The biaxial strain in the (001) plane is sought at which WO2 (P4_2/mnm) has a volume per atom of 10.82 Å³ within 0.03 Å³. Each run is a PBEsol calculation in VASP. The choice of setting is restricted to -1.2, 0, +1.2 and +2.4 %.

A first run at 0 % yields 11.00 Å³. So far the value is too high, and stretching a crystal usually gives it more volume. This points to -1.2 %, which gives 10.83 Å³. The target 10.82 Å³ is met within the tolerance, which ends the search after two runs.